## Exercise: adjusting the biaxial strain in the (100) plane to set the minimum direct gap of Si2GeO6 (C222)

We look for the biaxial strain in the (100) plane that brings the minimum direct gap of Si2GeO6 (C222) to 4.68 eV, with a tolerance of 0.03 eV, using PBEsol calculations in GPAW 26.7.0. Calculations are possible at -3, -1.5, 0, +1.5 and +3 %, but not at any setting in between.

The first calculation is made at +1.5 % and gives 4.29 eV.

This is too low. With only one run it is not clear which way to go, so a second run is made at -1.5 %. It gives 4.59 eV.

A linear estimate from the last two runs puts the target at about -2.4 %. The nearest setting we can use is -3 %, giving 4.67 eV.

As this falls within the tolerance, we stop the search, having made three runs in total.